Using r2SCAN in GPAW 26.7.0, we search 14 crystals that contain potassium for one with a band gap of 1.178 eV, allowing a deviation of 0.200 eV. Candidates are calculated one at a time. The crystal structures were relaxed beforehand with PBE, a different method from the one used for these calculations. For every candidate, the mean atomic mass is already known. It is given in the following table.

| candidate | mean atomic mass (u) |
|---|---|
| KLaHf2O6 (Fm-3m) | 63.1 |
| K3LiCr2O8 (P-3m1) | 25.4 |
| KMgF3 (cubic perovskite) | 24.1 |
| K2Cd2SbP (P3m1) | 76.0 |
| K3Bi (P6_3/mmc) | 81.6 |
| K2TaNbO6 (Fm-3m) | 44.8 |
| K4ZnBiAs (R3m) | 72.2 |
| KLiTa2O6 (R3) | 50.4 |
| K3CrAgSeO8 (P3m1) | 34.6 |
| K2ZrAl2O6 (R-3m) | 29.0 |
| KCl (rock salt) | 37.3 |
| KNiS2 (C2/c) | 40.5 |
| K2Na3Ag3Se4 (Cm) | 65.6 |
| K2ZrB2O6 (R-3m) | 26.1 |

For crystals that contain potassium, a higher mean atomic mass has mostly gone together with a smaller band gap in earlier results, and this helps us decide which candidate to try.

The first candidate is KCl, with a band gap of 5.684 eV. That is too high. Moving to a higher mean atomic mass, we take K3Bi, whose mean atomic mass is 81.6 u. Its result is 0.415 eV. Drawing a straight line through the previous two points, the target should be near a mean atomic mass of 75.2 u. The nearest remaining candidate is K2Cd2SbP, at 76.0 u, which gives 0.000 eV. For K2Cd2SbP, the value moved away from the target, contrary to the rule of thumb. This shows that the mean atomic mass does not decide everything, and we continue. Since the result is below the target, we look for a lower mean atomic mass. K2Na3Ag3Se4, at 65.6 u, gives 1.305 eV. This crystal is the one we were looking for, so the search ends after four runs.